We wanted to find the pressure at which As (R-3m) had a shortest interatomic distance of 2.547 Å, give or take 0.002 Å. For that we ran PBE+D3(BJ) in the unnamed code. Only the settings -2, -1, 0, 0.3, 0.7, 1.5, 3, 5, 7.5 and 10 GPa are admissible for the calculations.

Our first try was at 0 GPa, which came out at 2.535 Å.

At this point the value was too low. We knew that pressure usually brings the atoms closer together, so we moved to -1 GPa, which gave 2.540 Å.

Going by a straight line through the two latest results, the target sat at roughly -2.40 GPa. The closest setting on offer was -2 GPa, which came out at 2.546 Å.

This result was close enough to the target of 2.547 Å, and the search ended after three runs.